Question: at which strain along [100] under uniaxial stress does the density of PbGeO3 (Cm) reach 7.213 g/cm³, within 0.010 g/cm³? Calculations with PET-OMAD-S in UPET 0.3.1 answer it. Runs can be made only at -2, -1, 0, +1 and +2 %. Settings in between cannot be run.

The search begins at 0 %, with a result of 7.159 g/cm³. Because stretching a crystal usually lowers its density and the current value is too low, the next setting to try is −1 %. This yields 7.220 g/cm³. The tolerance is met. The search stops here. Interpolation between the runs puts exactly 7.213 g/cm³ at about −0.89 %.